For ReW3 (Immm), the strain along [010] under uniaxial stress is changed until the density is 19.496 g/cm³, within 0.010 g/cm³. All runs are done with r2SCAN in GPAW. Only the values -1.6, -0.8, 0, +0.8 and +1.6 % can be sampled in the calculations.

The starting point is 0 %. It gives 19.558 g/cm³. The last value was too high. It is known that stretching a crystal usually lowers its density. This points to +1.6 % as the next setting. The run gave 19.421 g/cm³. The last two runs, joined by a straight line, point to about +0.72 %. At +0.8 %, the nearest available setting, the result is 19.490 g/cm³. This is within the tolerance of the target. The search ends here.

The following table gives all runs above, in the sequence in which they were made.

\begin{tabular}{lr}
\hline
strain (\%) & density (g/cm³) \\
\hline
0 & 19.558 \\
1.6 & 19.421 \\
0.8 & 19.490 \\
\hline
\end{tabular}